This section determines, by HSE06@PBE calculations in GPAW, the biaxial strain in the (100) plane that brings the band gap of Sb2Se3 (Pnma) to 1.26 eV within 0.01 eV. Before the calculations reported here, each structure was relaxed using PBE+D3(BJ). Runs can be performed at 0, +0.75, +1.5 and +2.25 %, and at no other setting.

The first run, at 0 %, gives 1.19 eV.

An extreme setting was used first and gave a value below the target. The search is thus confined to the settings on the opposite side, of which +1.5 % is taken next. It yields 1.26 eV.

The tolerance is met, and no further runs are needed. The search took two runs.